Target: an elastic constant C11 of 127 GPa, within 10 GPa. Candidates: 10 crystals of space group P-3m1. Method: MACE-MPA-0 in MACE, one crystal per run. Earlier calculations give the following values of volume per atom for the candidates:

\begin{tabular}{lr}
\hline
candidate & volume per atom (Å³) \\
\hline
Pb6Te5Se & 34.5 \\
HgPt2S3 & 20.4 \\
HfAl2CdO6 & 11.4 \\
SrCd2Bi2 & 33.1 \\
HfTa2N3 & 11.2 \\
VCrMo2N4 & 9.4 \\
LuScGa2O6 & 11.7 \\
Sr3SO2 & 20.7 \\
CsRbCl2 & 40.0 \\
AuRhSn2 & 21.3 \\
\hline
\end{tabular}

Earlier results for crystals of space group P-3m1 show that those with a larger volume per atom mostly have a lower elastic constant C11. We use this to guide the choice of the next candidate.

The calculation for Sr3SO2, our first candidate, returns 113 GPa. That is below the target, so the next candidate should have a smaller volume per atom: HgPt2S3, whose volume per atom is 20.4 Å³. It gives 120 GPa. This crystal falls within the tolerance of the target, so the search ends with it.